## Matching a wanted maximum gap near the Fermi level within a set of nitrogen-doped crystals that contain oxygen

The task is to find, among 13 nitrogen-doped crystals that contain oxygen, one whose maximum gap near the Fermi level is 1.0 eV, within 0.1 eV. Candidates are calculated one after another with PBEsol in Quantum ESPRESSO. The candidates and their change in volume per atom, as found in earlier calculations, are these:

```
candidate  crystal structure                     defect  change in volume (%)
KLaTi2O6                Pmm2  N-doped, cell of 40 atoms                  0.60
Ca3SiO5                  R3m  N-doped, cell of 27 atoms                  0.68
TiO2                P4_2/mnm  N-doped, cell of 24 atoms                  0.68
Sr2ZrTiO6               I4/m  N-doped, cell of 30 atoms                  0.67
YClO                  P4/nmm  N-doped, cell of 24 atoms                  0.88
RbLaTiO4                I4mm  N-doped, cell of 35 atoms                  0.36
MgZn2CdO4                 Pm  N-doped, cell of 32 atoms                  0.14
ZrSi3O8                   C2  N-doped, cell of 24 atoms                  1.97
VO2                     Pnma  N-doped, cell of 24 atoms                 -0.34
BaCaTi2O6               Amm2  N-doped, cell of 30 atoms                  0.43
Bi2SO2                I4/mmm  N-doped, cell of 25 atoms                  0.60
SrTiO3      cubic perovskite  N-doped, cell of 40 atoms                  0.51
HfTiO4               P-42_1m  N-doped, cell of 24 atoms                  1.15
```

We choose candidates with one rule in mind: in earlier results for nitrogen-doped crystals that contain oxygen, those with a larger change in volume per atom mostly had a larger maximum gap near the Fermi level.

The calculation for N-doped Sr2ZrTiO6, our first candidate, gives a maximum gap near the Fermi level of 2.0 eV. The last value is too high. A smaller change in volume per atom points to N-doped RbLaTiO4, at 0.36 %, which gives 2.1 eV. This step, to N-doped RbLaTiO4, went against the expected trend and away from the target. So the change in volume per atom is only part of the picture, and the search continues. Since the result is too high, N-doped VO2 is taken next, with its smaller change in volume per atom of -0.34 %. It gives 1.1 eV. The value is within the tolerance, so the search ends with this crystal after three runs.